## Searching among crystals of space group P31m for a particular band gap

I had 10 crystals of space group P31m and wanted one with a band gap of 3.703 eV, give or take 0.100 eV. Using HSEsol in VASP, I calculated the band gap for one candidate after another. All structures were first relaxed with PBEsol, and the calculations start from those.

The mean atomic mass is already known for all candidates, as listed here:

```
candidate      mean atomic mass (u)
YSc3Ga3In2Sb9                 97.69
MgZn3Cd2O6                    45.10
In6SbAs5                      98.77
Hg6Te3SeS2                   144.12
Sc2AlGa3N6                    34.18
Pb6Te3SeS2                   147.42
Mg2Zn3CdS6                    45.79
Al6SeC3S2                     28.42
Si9GeSn2                      46.90
Cd3Hg3TeSe2S3                110.06
```

To pick the next candidate, I leaned on a pattern seen in earlier results for crystals of space group P31m: where the mean atomic mass is higher, the band gap is mostly smaller. I began with Mg2Zn3CdS6 and got 3.267 eV. Falling short of the target, I turned to a crystal with a lower mean atomic mass, Sc2AlGa3N6 at 34.18 u. It gives 3.765 eV. That meets the target of 3.703 eV, so this crystal is the one.